Task: set the biaxial strain in the (001) plane so that the strain normal to the plane of CaCu2O3 (Pmmn) is -0.54 %, within 0.10 %. Method: HSE06. Program: the unnamed code. Only the settings -1, -0.5, +0.5 and +1 % can be computed.

Run 1 is at -1 %. It gives 1.21 %.

Result so far: too high. From physics, a crystal that is stretched in a plane usually gets thinner across it. The search therefore continues with +0.5 %, which gives -0.51 %.

The result is close enough to the target. No further run is needed.